# Search for the share of Bi replaced by Sb that gives YBi (rock salt) a target volume per atom

At which share of Bi replaced by Sb does the volume per atom of YBi (rock salt) come to 31.556 Å³, within 0.100 Å³? Calculations with MACE-MPA-0, run in MACE 0.3.16, are used to answer this. Runs are restricted to the settings 0, 25, 50, 75 and 100 %.

A first run at 50 % gives 31.015 Å³.
The result falls short of the target. To learn the direction, a second run is made at 100 %. It gives 30.069 Å³.
The last two runs, joined by a straight line, point to about 21 %. At 25 %, the nearest available, 31.494 Å³ is obtained.
This is within the tolerance of the target, and the search ends.

For reference, the runs are tabulated below in the order in which they were made.

| share replaced (%) | volume per atom (Å³) |
|---|---|
| 50 | 31.015 |
| 100 | 30.069 |
| 25 | 31.494 |